Exercise: matching a volume per atom within a set of crystals that contain molybdenum

Among 11 crystals that contain molybdenum, we search for one with a volume per atom of 6.80 Å³ within 0.90 Å³, calculating each candidate separately with PBE in VASP.

For every candidate, the mean atomic mass is known in advance:

\begin{tabular}{lrr}
\hline
candidate & structure & mean atomic mass (u) \\
\hline
Li2MoN2 & I4/mmm & 27.57 \\
MoH2 & P6/mmm & 32.66 \\
IrMo2 & cubic Laves & 128.04 \\
MoPb & CsCl type & 151.57 \\
Mo3H & P6/mmm & 72.21 \\
Mo3Si & P6\_3/mmc & 78.98 \\
Ta6Mo & Im-3m & 168.81 \\
Ba3Mo & Fm-3m & 126.98 \\
MoH3 & P6\_322 & 24.74 \\
SrMo & Cmcm & 91.78 \\
TiMoSi6 & P4/mmm & 39.04 \\
\hline
\end{tabular}

For crystals that contain molybdenum, a higher mean atomic mass mostly goes with a larger volume per atom, as earlier results show. We use this to choose.

Starting with Mo3Si, the calculation gives a volume per atom of 15.03 Å³. Too high, then. Next is MoH2, whose mean atomic mass of 32.66 u is lower, and it yields 6.89 Å³. This is the crystal we were looking for, so the search ends.